### Looking through crystals that contain lutetium for a given volume per atom

The question is which of 8 crystals that contain lutetium has a volume per atom of 10.32 Å³, within 0.60 Å³. I calculated the volume per atom for one candidate at a time, with r2SCAN+D3(BJ)-ATM in the unnamed plane-wave code.

Each candidate's mean atomic mass is already available. I list them below.

```
candidate  structure  mean atomic mass (u)
Lu2Hf2O7       Fd-3m                 74.45
LuSc         WC type                109.96
LuYCl6            C2                 59.57
LuTaSi2O8      I-4m2                 45.01
LaLuS3          Pnma                 82.01
Lu2Zr2O7       Fd-3m                 58.58
Lu2Ti2O7       Fd-3m                 50.70
LaLuAl2O6     P4/mmm                 46.38
```

Earlier results tell us something about crystals that contain lutetium. When the mean atomic mass is higher, the volume per atom is mostly larger too. I relied on that.

The first candidate is Lu2Hf2O7. Its volume per atom comes out as 12.58 Å³.

Too high, so I picked LuYCl6, whose mean atomic mass is lower at 59.57 u. Its result is 29.64 Å³.

With LuYCl6, the rule of thumb failed. Other factors besides mean atomic mass matter here. Since the result lies above the target, the next candidate should have a lower mean atomic mass. The choice is LuTaSi2O8 (45.01 u), giving 10.75 Å³.

This is the one. The search among the crystals stops here.